# Setting the band gap of FeC5O5 (C2/c) by varying the pressure

Calculations with HLE17 in VASP 6.6.1 are used to find the pressure at which FeC5O5 (C2/c) has a band gap of 3.41 eV, to within 0.01 eV. All calculations were performed on structures relaxed with r2SCAN+D3(BJ). Calculations are available for 0, 1.5, 3 and 6 GPa only.

Starting at 0 GPa, a value of 3.55 eV is obtained. Since the value at the extreme setting was already too high, the search is limited to the settings on one side. 1.5 GPa is tried next and gives 3.49 eV.

Linear estimation from the last two results gives about 3.5 GPa. At 3 GPa, the nearest setting available, 3.45 eV is obtained. The setting is moved on in the same direction to 6 GPa, as the last step was too short. The result is 3.41 eV. This is within the tolerance, and the search is ended.

The runs are summarised in the following table, in the order in which they were carried out.

| pressure (GPa) | band gap (eV) |
|---|---|
| 0 | 3.55 |
| 1.5 | 3.49 |
| 3 | 3.45 |
| 6 | 3.41 |